## Setting the density of In2SeS (P-6m2) by biaxial strain in the (0001) plane

For In2SeS (P-6m2), we look for the biaxial strain in the (0001) plane that brings the density to 5.002 g/cm³, to within 0.009 g/cm³, using PBE+D3(BJ) calculations in VASP 6.6.1. Runs can be done only at 0, +1, +2 and +3 %, and at no other settings.

The first run, at 0 %, gives 5.066 g/cm³.

+1 % comes next, because the value is too high and stretching a crystal usually lowers its density. This run gives 5.000 g/cm³.

This result is within tolerance, and the search is done.

By interpolation, the setting for exactly 5.002 g/cm³ would be about +0.97 %.